The question is which of 10 crystals of three elements reaches a band gap of 1.7 eV within 0.1 eV. Calculations with RPBE+D3 in GPAW address one candidate at a time. The calculations use structures relaxed earlier with PBE.

Candidates, with mean atomic mass as already known:

```
candidate	mean atomic mass (u)
MgHgSe2 (P6_3mc)	95.7
Mg2Ga2O5 (P2_1/m)	29.8
Mg2Al2O5 (P-1)	20.3
MgZn5S6 (Cm)	45.3
AlIn5As6 (P3m1)	87.6
MgCdSe2 (P6_3mc)	73.7
AlGa2N3 (P6_3mc)	34.7
AlGa3S6 (Cm)	42.9
Sb2Te2Se (Cm)	115.5
Li2AgF3 (C2/m)	29.8
```

The choice relies on earlier results for crystals of three elements: where the mean atomic mass is higher, the band gap is mostly smaller.

1. Starting with MgHgSe2, the calculation gives 0.5 eV.
2. That is too low. Next comes a crystal with a lower mean atomic mass: MgCdSe2, at 73.7 u. It gives 1.5 eV.
3. The value is too low. MgZn5S6, with a lower mean atomic mass of 45.3 u, comes next and gives 2.4 eV.

In total, three runs were made. The wanted mean atomic mass was expected between 45.3 u and 73.7 u, judging by the results and the rule that directed the search. The untried candidates all lie outside this range. The closest result belongs to MgCdSe2: 1.5 eV.